For WMoO6 (P4mm) we ask which biaxial strain in the (001) plane gives a volume per atom of 14.215 Å³ within 0.020 Å³. The answer comes from a series of PET-MAD-S 1.6 calculations carried out in UPET 0.3.1. Only 0, +0.75, +1.5 and +2.25 % can be chosen as settings for a run.

We start at +1.5 % and obtain 14.261 Å³. So far the result is too high. We know that stretching a crystal usually gives it more volume, and this tells us which side to move to. The next setting is 0 %, and it gives 14.064 Å³. Between 0 % and +1.5 % the result crosses the target, so we go to +0.75 % and obtain 14.157 Å³. No available setting meets the target. The neighbouring settings +0.75 % and +1.5 % bracket 14.215 Å³, yet neither result is within the tolerance. We keep +1.5 % as the closest, with 14.261 Å³, and note that a straight line between the two results crosses 14.215 Å³ at about +1.17 %.

All the runs above appear in the table below, in the order in which they were performed.

| strain (%) | volume per atom (Å³) |
|---|---|
| 1.5 | 14.261 |
| 0 | 14.064 |
| 0.75 | 14.157 |